# Finding the biaxial strain in its plane that gives MoO3 (single layer) the wanted effective electron mass

The question addressed here is at which biaxial strain in its plane the effective electron mass of MoO3 (single layer) reaches 0.77 mₑ, within 0.01 mₑ, and calculations with Quantum ESPRESSO at the PBEsol level are used to answer it. Only the settings 0, +0.75, +1.5 and +2.25 % are accessible to the calculations, which restricts the comparison to these points.

The search begins at 0 %, where the result is 0.57 mₑ. A value that is too low at the very end of the range leaves only the settings on one side to be tried, and the search accordingly moved to +0.75 %, where the result was 0.63 mₑ. The last two results, joined by a straight line, point to a setting of about +2.50 %. The nearest one, +2.25 %, gives 0.85 mₑ. On a linear estimate the target lies at about +1.70 %, and at +1.5 %, the nearest setting available, one obtains 0.77 mₑ. Since this meets the target of 0.77 mₑ within the tolerance, the search ended here, having required four runs in all.